This search looks for the biaxial strain in the (0001) plane that gives AlGaIn2Sb4 (R3m) a volume per atom of 34.8 Å³. The tolerance is 0.1 Å³. Each run uses PET-OMat-S in UPET 0.3.1. Settings are fixed in advance. They are 0, +1, +2 and +3 %, and runs are possible at these only.

A first calculation at 0 % gives 33.3 Å³. The value so far is too low. It is known that stretching a crystal usually gives it more volume. The next setting is therefore +2 %. It gives 34.3 Å³. The last two runs define a straight line. It meets the target near +3.0 %. The run is made at +3 %, the nearest setting, and gives 34.8 Å³. That is close enough to 34.8 Å³. No further runs are needed.

This table repeats each run described above. The rows keep the original order.

```
strain (%)	volume per atom (Å³)
0	33.3
2	34.3
3	34.8
```